Which of the crystals that contain hafnium has the wanted density

Goal: among 15 crystals that contain hafnium, one with a density of 6.1 g/cm³, within 0.2 g/cm³. The density is calculated per candidate with PBEsol in SIESTA.

Below, the candidates are listed with their known mean atomic mass.

| candidate | mean atomic mass (u) |
|---|---|
| BaHfSO2 (P4/mmm) | 76 |
| Zr3HfNbN5 (Imm2) | 62 |
| Hf2BC (R-3m) | 95 |
| Zr2HfTiSi4 (P2_1) | 65 |
| HfSnO4 (Pmma) | 60 |
| HfTi2VO8 (Pm) | 38 |
| RbCaHfNbO6 (F-43m) | 49 |
| ScHfSb (P4/nmm) | 115 |
| Ba2ZrHfO6 (P4/mmm) | 64 |
| HfTiGe2 (Amm2) | 93 |
| Hf3As4 (C2/m) | 119 |
| BaSrHfTiO6 (Pmmm) | 55 |
| HfS2 (Fd-3m) | 81 |
| HfSiC2 (P-4m2) | 58 |
| HfO2 (P4_2/mnm) | 70 |

Within crystals that contain hafnium, earlier results show that the density is mostly higher when the mean atomic mass is higher. Candidates are chosen with this in mind.

Starting with BaSrHfTiO6, we get 6.9 g/cm³. The result exceeds the target. We pick a crystal with a lower mean atomic mass, RbCaHfNbO6 at 49 u, and obtain 6.2 g/cm³. The search ends with this crystal, which meets the target after two runs.